## On the choice of share of As replaced by P that gives AlGaIn4As6 (Cm) a desired mean nearest-neighbour distance

We ask what share of As replaced by P brings the mean nearest-neighbour distance of AlGaIn4As6 (Cm) to 2.553 Å, allowing a deviation of 0.005 Å. The answer is sought through calculations with PET-OMAD-S in UPET. It should be kept in mind that the available settings are restricted to 0, 16.7, 66.7, 83.3 and 100 %, and no calculation can be performed between or beyond them.

At 16.7 %, the starting point, the result is 2.524 Å.

The value so far lies below the target, but one run alone does not reveal the direction in which to move, so a second is made at 66.7 %, giving 2.480 Å.

The last step went the wrong way, so the next run is made on the other side, at 0 %. It gives 2.553 Å.

This lies within the tolerance, and the search ends here.